At which biaxial strain in the (100) plane does the density of Al8Co3Ir5 (Amm2) come to 10.724 g/cm³, to within 0.009 g/cm³? This is answered here by SevenNet-0 calculations using SevenNet. Calculations are available only at the settings -1, 0, +1 and +2 %.

A first calculation is made at 0 %, with the result 10.864 g/cm³. So far the value is too high. It is known that stretching a crystal usually lowers its density, and the search is therefore moved to +2 %, where 10.726 g/cm³ results. The target of 10.724 g/cm³ is thus reached at +2 %, with 10.726 g/cm³.